### MgZnO2 (R-3m) and strain along [0001] under uniaxial stress: a step-by-step search for a wanted minimum direct gap

This search asks which strain along [0001] under uniaxial stress gives MgZnO2 (R-3m) a minimum direct gap of 2.983 eV, with a tolerance of 0.010 eV. The answer comes from a series of calculations with r2SCAN in the unnamed code. Only -2, -1, 0, +1 and +2 % are available as settings for the runs, and any answer must be chosen from among them.

Our first calculation, at -2 %, yields 3.079 eV. Since the first run sat at the edge of the available settings and its value was too high, all remaining candidates lie on one side. Of these, -1 % comes next, and it gives 3.031 eV.

From a linear estimate based on the latest two runs, the target should be reached at about 0.0 %. We choose 0 % as the nearest setting and obtain 2.979 eV. That result is close enough to the target, 2.983 eV, and the search ends after three runs.